Tuning the maximum atomic spin moment of VMoSe2S2 (P-6m2) by biaxial strain in the (0001) plane

For VMoSe2S2 (P-6m2), the question is which biaxial strain in the (0001) plane gives a maximum atomic spin moment of 0.74 μB, with a tolerance of 0.01 μB. The runs use PBE+D3(BJ) in GPAW 26.7.0. Calculations are available only at -1.2, 0, +1.2 and +2.4 %.

Starting at 0 %, the result is 0.76 μB.

That is too high. To find out which way the value moves, a second run is made at -1.2 %, and it gives 0.70 μB.

Since -1.2 % and 0 % are neighbouring settings whose results bracket the target of 0.74 μB, and neither is within the tolerance, no setting fits. The best available is 0 %, giving 0.76 μB. Joining the two results by a straight line suggests about -0.4 %.